The question is at which thickness of a film with (11-20) faces the band gap of CdS (NiAs type) reaches 1.476 eV, within 0.050 eV. We answer it with r2SCAN+D3(BJ) calculations in VASP. The crystal structures were relaxed beforehand with PBE, a different method from the one used here. The available runs are at 3.8, 7.6, 11.5 and 15.3 Å only.

The first run, at 11.5 Å, gives 1.828 eV.

That is too high. One run does not tell us which way to go, so we try 3.8 Å next and get 2.393 eV.

That made it worse. Going the other way, to 15.3 Å, gives 1.487 eV.

So 15.3 Å does it, giving 1.487 eV. In total we needed three runs.